**Searching crystals that contain antimony for a crystal of given density**

Out of 10 crystals that contain antimony, which has a density of 4.6 g/cm³, within 0.3 g/cm³? I computed candidates one after another with PET-OMat-S in UPET.

The mean atomic mass is already known for each candidate:

```
candidate            mean atomic mass (u)
MnPt2Sb (Heusler)                  141.71
In2SbP (C222)                       95.59
Al4In4Sb5As3 (Pmm2)                 87.55
NbSbTe8 (P4/m)                     123.55
NiOs3Sb3As5 (Pm)                   114.11
Li5SbO (F-43m)                      24.64
Ga2SbAs2P (Imm2)                    73.67
MnFeSb (P-62m)                      77.51
Al7Sb2As2P3 (P1)                    48.23
GaCoAgSb (Pmn2_1)                   89.57
```

Going by past results for crystals that contain antimony, those with a higher mean atomic mass mostly show a higher density, and the candidate is chosen accordingly.

Starting with MnPt2Sb: 13.7 g/cm³. Since the value is too high, the next candidate is Al7Sb2As2P3, whose mean atomic mass is lower (48.23 u). Result: 3.3 g/cm³. A straight line through the last two results puts the target at a mean atomic mass of about 59.91 u. Closest among those left is Ga2SbAs2P (73.67 u), which gives 4.6 g/cm³. That is the one, so no further candidates need to be checked.